# Worked example: choosing among crystals that contain selenium by maximum atomic spin moment

We want to find, among 13 crystals that contain selenium, a crystal with a maximum atomic spin moment of 1.4 μB, allowing 0.1 μB either way. The maximum atomic spin moment is calculated one candidate after another with PBE in CP2K. We start from structures that had already been relaxed with rev-vdW-DF2.

Earlier calculations give the density of states near the Fermi level of each candidate, as listed in the table below.

```
candidate          DOS within 0.2 eV of the Fermi level (states/eV per atom)
NbFeTe2Se2 (P2/m)                                                       0.76
ZrVSnSe6 (P3m1)                                                         0.37
ReSnSe2S2 (P3m1)                                                        0.40
MnFeSe2 (P-4m2)                                                         0.56
VSnTe3Se (P3m1)                                                         0.42
ZrPtMoSe6 (R3)                                                          0.86
PdReSe2S2 (P3m1)                                                        0.95
Ti2CrSe4S2 (P3m1)                                                       0.40
FeReSe2S2 (P3m1)                                                        1.22
HfVSnSe6 (P3m1)                                                         0.34
VWSe2S2 (P3m1)                                                          0.23
NbCrSe4 (P2/m)                                                          0.39
TiVSnSe6 (P3m1)                                                         0.38
```

For crystals that contain selenium, earlier results indicate that density of states near the Fermi level and maximum atomic spin moment mostly run against each other. A higher density of states near the Fermi level tends to mean a smaller value of maximum atomic spin moment, and we let this steer the search.

The search opens with NbFeTe2Se2, whose maximum atomic spin moment is 0.0 μB. The value lies below the target, so the next candidate should have a lower density of states near the Fermi level. We take TiVSnSe6, with 0.38 states/eV per atom, and obtain 1.7 μB. A straight line through the last two results puts the target at a density of states near the Fermi level of about 0.45 states/eV per atom. Of the candidates left, VSnTe3Se comes nearest with 0.42 states/eV per atom, and it gives 1.5 μB. We have therefore found the crystal we were looking for, after three runs in total.